Among 10 crystals that contain sulfur, one with a maximum zone-centre phonon frequency without LO shift of 344.56 cm⁻¹ within 9.00 cm⁻¹ is sought. The calculations use PBEsol in the unnamed code, one candidate at a time. From earlier calculations, volume per atom is already known for each candidate:

| candidate | volume per atom (Å³) |
|---|---|
| CdS (P6_3mc) | 24.70 |
| Mg2SeS (Pmn2_1) | 24.26 |
| Na2AlGaS4 (I-4) | 22.36 |
| Al2Ag2SeS3 (C2) | 21.45 |
| ZnCd5SeS5 (P31m) | 24.24 |
| Li2SO4 (Fddd) | 10.06 |
| Cd3Te2S (P3m1) | 30.83 |
| Zn2Hg2SeS3 (P3m1) | 22.98 |
| ThRbCuS3 (Cmcm) | 25.46 |
| SrCu2SiS4 (I-42m) | 19.17 |

For crystals that contain sulfur, earlier results indicate that maximum zone-centre phonon frequency without LO shift mostly falls where volume per atom is larger. The search uses this to pick candidates.

1. The search begins with Li2SO4, which gives 1140.19 cm⁻¹.
2. Since the result is above the target, ThRbCuS3 is chosen next for its larger volume per atom of 25.46 Å³. Its result is 339.35 cm⁻¹.

This crystal is the one that was looked for, and the search ends here.